I looked for a mean nearest-neighbour distance of 2.6260 Å, within 0.0300 Å, among 16 crystals that contain manganese. Each candidate was calculated in turn, using MACE-MPA-0 in MACE 0.3.16. For guidance I used the mean atomic mass, which is known for all of them:

```
candidate    structure  mean atomic mass (u)
MnFeSi        P6_3/mmc                  46.3
Mn2CoCuGe2       P-6m2                  62.9
MnFeBi2O6          R-3                  62.5
CsMnI3        P6_3/mmc                 113.7
Nb2MnB2         P4/mbm                  52.5
Mn2Cd2AsPI2       P3m1                  86.8
Mn2TeSe          P-6m2                  79.1
HfMnSi        P6_3/mmc                  87.2
Mn2HgSn           Pmmm                 107.3
ZrMn4Al8        I4/mmm                  40.5
MnCoTeSe          P3m1                  80.1
MnFe2PtGe2        P3m1                  84.5
MnZn4Se5           R3m                  71.1
MnZnSe2            R3m                  69.6
NaScMn2O6        I-42m                  27.4
Mn3Co2NiSi6       Cmmm                  42.5
```

For crystals that contain manganese, earlier results show a clear trend. A higher mean atomic mass usually means a larger mean nearest-neighbour distance. So I picked candidates with that in mind.

First up was Nb2MnB2. The result was 2.1627 Å. The result was below the target. So I went to a higher mean atomic mass and chose HfMnSi (87.2 u). That gave 2.5691 Å. The value was too low, so the next candidate needed a higher mean atomic mass. Mn2HgSn has 107.3 u. Its result was 2.8863 Å. I stopped the search after three runs. We were aiming at 2.6260 Å, and the crystal did not turn up. From the results and the search rule, its mean atomic mass should be between 87.2 u and 107.3 u. There is no untried candidate in that range. The nearest result was for HfMnSi, at 2.5691 Å.